We are given 8 crystals of four elements. We look for one whose band gap equals 2.3 eV to within 0.1 eV. Each candidate is calculated separately with PBE0 in the unnamed code. The geometries used here come from an earlier relaxation with PBE+D3(BJ).

The table below gives the known mean atomic mass of every candidate.

| candidate | mean atomic mass (u) |
|---|---|
| TiSi2SnS8 (P-42m) | 39.94 |
| Ga4TeSeS2 (P3m1) | 68.70 |
| In4TeSeS2 (P3m1) | 91.25 |
| Mo4TeSe4S3 (Cm) | 76.96 |
| GaB3P2N2 (Imm2) | 24.01 |
| GaInSeS (R3m) | 73.89 |
| AlIn3TeSe3 (P3m1) | 91.99 |
| ZrHf2PtS8 (P-1) | 74.98 |

Earlier results for crystals of four elements show a trend. Those with a higher mean atomic mass mostly have a smaller band gap. We use this to guide the choice. The first candidate is In4TeSeS2. Its band gap comes out as 1.5 eV. The last result lies below the target. We pick TiSi2SnS8, since its mean atomic mass of 39.94 u is lower. Its result is 1.8 eV. This is too low. So we choose a crystal with a lower mean atomic mass: GaB3P2N2, with 24.01 u. It gives 2.9 eV. Consider the range that the search rule and the earlier results allow. The wanted mean atomic mass lies between 24.01 u and 39.94 u. We check the untried candidates against this range. None of them falls inside it. The best result remains 1.8 eV, obtained for TiSi2SnS8.